I searched for the share of Se replaced by Te at which the lattice parameter b of GeSn2Se6 (single layer) is 20.82 Å, give or take 0.06 Å, using MACE-MPA-0 in MACE. Only 0, 16.7, 66.7, 83.3 and 100 % are available as settings for these runs.

The run at 16.7 % came first, with 20.06 Å. It came out too low. To find out which way to go, I ran 83.3 % as well and got 20.81 Å. This lands close enough to the target of 20.82 Å, and the search ended after two runs.